Target mean nearest-neighbour distance of PtMo (Pmma): search over the strain along [001] under uniaxial stress

This search seeks the strain along [001] under uniaxial stress for which the mean nearest-neighbour distance of PtMo (Pmma) equals 2.725 Å within 0.001 Å. All runs are r2SCAN calculations in VASP. Only the settings -1, -0.5, 0, +0.5 and +1 % are available for calculation.

The first run, at −0.5 %, gives 2.735 Å. This is above the target. Since one run gives no direction, a second is made at 0 %. The result is 2.731 Å. The change was in the right direction but too small. A run further on, at +0.5 %, gives 2.728 Å. A linear estimate gives about +1.00 %. The nearest setting that can be used is +1 %. It gives 2.725 Å. The target is met within the tolerance. The search ends with this run.